Using G0W0@PBEsol in VASP 6.6.1, we compute the band gap of 11 crystals of three elements one by one until a candidate reaches 1.568 eV within 0.100 eV. The crystal structures come from a prior relaxation with PBEsol. All candidates come with a known mean atomic mass, given in the following table.

```
candidate         structure  mean atomic mass (u)
FeSbI                Pmn2_1                   102
NaAgCl2              P4/mmm                    50
Zn2TeS                 P3m1                    73
BaLiH3     cubic perovskite                    29
HfTiO4               I4_1/a                    48
Mg2SeS                P-4m2                    40
MgZnSe2                P3m1                    62
ScAuO2             P6_3/mmc                    68
AgGaS2                I-42d                    60
Ga3AlN4                  Pm                    37
GeSnS2               Cmc2_1                    64
```

The choice of candidates follows a trend seen in earlier results for crystals of three elements. In these, a higher mean atomic mass usually comes with a smaller band gap.

NaAgCl2 comes first, with a calculated band gap of 2.875 eV. To bring the value down, we move to ScAuO2, which has a higher mean atomic mass (68 u). Its result is 2.840 eV. Since the result is too high, the next candidate has a higher mean atomic mass. Zn2TeS (73 u) gives 1.111 eV. The search ends here without a match. Taken together with the rule that guides the search, the results so far place the wanted crystal at a mean atomic mass between 68 u and 73 u, yet none of the untried candidates lies in that range. The closest result is that of Zn2TeS, with 1.111 eV.